# Searching crystals of space group I4/mmm for a desired shear modulus

Among 16 crystals of space group I4/mmm, we look for one with a shear modulus of 53 GPa, within 5 GPa, calculating the shear modulus with PET-OMAD-S in UPET for one candidate at a time. The following table collects the mean nearest-neighbour distance for each candidate, as obtained in earlier calculations.

| candidate | mean nearest-neighbour distance (Å) |
|---|---|
| Ta8Au | 2.8342 |
| HfCo2Si2 | 2.3425 |
| BaCaPd4Sb4 | 2.8448 |
| CaNi2Si2 | 2.4361 |
| BaCu2Se2 | 2.6469 |
| CsO2 | 1.8520 |
| Cs2Mg5Sn3 | 3.1262 |
| Bi2TeO2 | 2.5479 |
| Al3InN4 | 2.0454 |
| Ba2HfO4 | 2.2372 |
| Al2Pd3 | 2.5495 |
| Ti2CdPb | 2.8953 |
| Al3Ag | 2.8502 |
| Mg2Sb | 2.9276 |
| LaC2 | 1.7495 |
| HfTa2Nb2N5 | 2.1811 |

Earlier work on crystals of space group I4/mmm shows that their mean nearest-neighbour distance and shear modulus mostly move in opposite directions: a larger mean nearest-neighbour distance tends to mean a lower shear modulus. This informs our choice.

For BaCaPd4Sb4, the first candidate, we obtain 25 GPa.

Being below the target, this calls for a candidate with a smaller mean nearest-neighbour distance. Al2Pd3, at 2.5495 Å, gives 35 GPa.

Drawing a straight line through the last two points, we expect the target at a mean nearest-neighbour distance of roughly 2.0180 Å. Al3InN4, at 2.0454 Å, is the nearest of those remaining and gives 155 GPa.

Following a straight line through the previous two results, the target lies at a mean nearest-neighbour distance of about 2.4739 Å. We therefore take CaNi2Si2, whose mean nearest-neighbour distance of 2.4361 Å is closest among the rest, and obtain 52 GPa.

The result falls within the tolerance, so this is the crystal the search was after.